Selecting from crystals that contain lithium by volume per atom

Among 10 crystals that contain lithium, which has a volume per atom of 8.1 Å³, within 0.4 Å³? We calculate the volume per atom for one candidate after another with RPBE in VASP. Each candidate's mean atomic mass, known in advance, is given below.

| candidate | structure | mean atomic mass (u) |
|---|---|---|
| LiH | rock salt | 3.97 |
| BaLiF3 | cubic perovskite | 40.25 |
| Li2O | antifluorite | 9.96 |
| Li2RuN2 | P-3m1 | 28.59 |
| Li2S | antifluorite | 15.31 |
| LiF | CsCl type | 12.97 |
| LiHg | CsCl type | 103.77 |
| Li2Se | antifluorite | 30.95 |
| LiCl | rock salt | 21.20 |
| LiTaO3 | R3c | 47.18 |

Earlier results for crystals that contain lithium show that those with a higher mean atomic mass mostly have a larger volume per atom. This guides the choice of the next candidate.

A first calculation, for Li2O, yields a volume per atom of 8.6 Å³.

The value exceeds the target, so the choice moves to a lower mean atomic mass. LiH (3.97 u) gives 8.3 Å³.

The search therefore ends with this crystal.